Using MS2 in VASP, we compute the transverse speed of sound of 10 crystals of two elements one by one until a candidate reaches 1.78 km/s within 0.08 km/s.

The following table collects the volume per atom of each candidate as obtained in earlier calculations.

```
candidate	volume per atom (Å³)
SnSb (rock salt)	28.0
AlRh (CsCl type)	13.1
InSb (zinc blende)	34.7
ScN (rock salt)	11.4
TaC (rock salt)	11.0
PbSe (rock salt)	28.9
InAs (zinc blende)	28.4
GaAs (zinc blende)	22.5
AlNi (CsCl type)	11.7
InN (rock salt)	12.5
```

The choice of candidates follows a trend seen in earlier results for crystals of two elements. In these, a larger volume per atom usually comes with a lower transverse speed of sound.

1. For ScN, the first candidate, the calculation gives 6.35 km/s.
2. The result lies above the target, which points to InSb with its larger volume per atom of 34.7 Å³. It yields 1.80 km/s.

This crystal is therefore the one we look for, and the search ends.